## Searching crystals that contain zirconium for a given formation energy

Which of 8 crystals that contain zirconium has a formation energy of -0.45 eV/atom, within 0.09 eV/atom? The formation energy is calculated for one candidate at a time, with PBE in VASP.

The table lists the mean nearest-neighbour distance of each candidate, taken from earlier calculations.

```
candidate	structure	mean nearest-neighbour distance (Å)
BaSrZr2O6	P4/mmm	2.2668
ZrHfTiWSi8	P2	2.5751
Ba2SrZr3O9	Amm2	2.2466
Li2ZrWO6	R3	1.9686
ZrHfTi2N4	R3m	2.1924
Zr3N2	R-3m	2.2937
ZrNbCN	R3m	2.2513
ZrGe2SnO6	P4/mmm	2.2065
```

The choice here is guided by earlier results for crystals that contain zirconium: a larger mean nearest-neighbour distance mostly comes with a higher formation energy. We start with BaSrZr2O6, which gives -3.28 eV/atom. Since the value is too low, we turn to ZrHfTiWSi8, with a larger mean nearest-neighbour distance of 2.5751 Å. The result is -0.45 eV/atom. With this result, the search has found its crystal after two runs.